Selecting among crystals that contain zinc a crystal with a chosen band gap

We wish to identify which of 13 crystals that contain zinc comes within 0.100 eV of a band gap of 0.799 eV. Each candidate is calculated separately in VASP with PBE+U. It should be mentioned that the crystal structures were taken from an earlier relaxation with PBE. To guide the search we use the mean atomic mass, which is known for each candidate and shown in the following table.

| candidate | structure | mean atomic mass (u) |
|---|---|---|
| Mn2ZnCoF8 | P2/m | 32.18 |
| MnZn4S5 | P6_3mc | 47.68 |
| ZnWO3 | C2/m | 59.44 |
| ZnCd3O4 | P-43m | 58.33 |
| ZnSiP2 | P-4m2 | 38.85 |
| Zn2As2O7 | C2/m | 35.69 |
| MgZnO2 | Cmmm | 30.42 |
| ZnSiP2 | Ama2 | 38.85 |
| ZnIn2PbO6 | P-6m2 | 59.82 |
| MnZnSeS | P3m1 | 57.84 |
| ZnGeN2 | Pna2_1 | 41.51 |
| MgZnO2 | Pmn2_1 | 30.42 |
| MgTi2ZnO6 | R3 | 28.14 |

Among crystals that contain zinc, a higher mean atomic mass has mostly gone together with a smaller band gap in earlier results. This helps us decide which candidate to try next.

A first calculation is made for MgZnO2 (Pmn2_1). The result is 2.251 eV. Since the value is too high, the next candidate should have a higher mean atomic mass. We take ZnGeN2 (41.51 u) and find 1.945 eV. This is too high, so we next choose a crystal with a higher mean atomic mass: MnZn4S5, whose mean atomic mass is 47.68 u. It gives 1.564 eV. Because this is too high, the next run is for MnZnSeS, a crystal with a higher mean atomic mass (57.84 u). It yields 0.838 eV. This crystal meets the target within the tolerance, which concludes the search.